The question here is at which biaxial strain in the (110) plane the density of Co3NiSi8 (Pm-3m) comes to 5.031 g/cm³, to within 0.010 g/cm³. Calculations with PBE in VASP are used to find it. Keep in mind that runs are possible at -4.5, -3, -1.5 and 0 % and at no other settings.

Our starting point is 0 %. There the result is 4.936 g/cm³.

The result is too low. Physics helps with the next choice here: stretching a crystal usually lowers its density. Following this, we move to −3 %, which gives 5.125 g/cm³.

A straight line through the last two runs reaches the target at about −1.5 %. The nearest setting available is −1.5 %, which gives 5.026 g/cm³.

Since this falls within the tolerance, the search ends after three runs.

The following table gathers every run discussed so far, listed in the order in which they were performed.

```
strain (%)  density (g/cm³)
0                     4.936
−3                    5.125
−1.5                  5.026
```